It is asked which of 13 crystals that contain cobalt has a maximum atomic spin moment of 1.60 μB, within 0.10 μB. The maximum atomic spin moment is calculated with PBE in GPAW 26.7.0 with local orbitals for one candidate at a time.

The density of states near the Fermi level of each candidate is known from earlier calculations and is listed in the table below.

```
candidate    structure  DOS within 0.2 eV of the Fermi level (states/eV per atom)
Co3Cu       Cu3Au type                                                       1.12
TaNbCo4          F-43m                                                       1.53
TaCo4Mo          F-43m                                                       1.76
MnGaCo2        Heusler                                                       0.58
InCoAu2Bi         P3m1                                                       0.89
TaAlCo4          F-43m                                                       1.25
CoCu           WC type                                                       0.97
TaCo4W           F-43m                                                       1.62
CoGe         CsCl type                                                       0.60
Co4SnP           P-6m2                                                       1.01
Co2Mo      cubic Laves                                                       1.61
Co3Rh            P-6m2                                                       1.03
Fe2Co3Au3         Pmmm                                                       0.83
```

The choice is guided by a trend seen in earlier results for crystals that contain cobalt: among them, a higher density of states near the Fermi level mostly goes with a smaller maximum atomic spin moment.

1. For the first candidate, MnGaCo2, the calculation gives 2.67 μB.
2. The value is too high. The next candidate is therefore Co3Rh, whose density of states near the Fermi level is higher, at 1.03 states/eV per atom, and for which 1.80 μB is obtained.
3. From a straight line through the two most recent results, a density of states near the Fermi level of about 1.13 states/eV per atom is expected to meet the target. The next candidate is Co3Cu, whose density of states near the Fermi level of 1.12 states/eV per atom comes closest, and the result is 1.69 μB.

The target of 1.60 μB is met within the tolerance, and the search among the crystals ends here.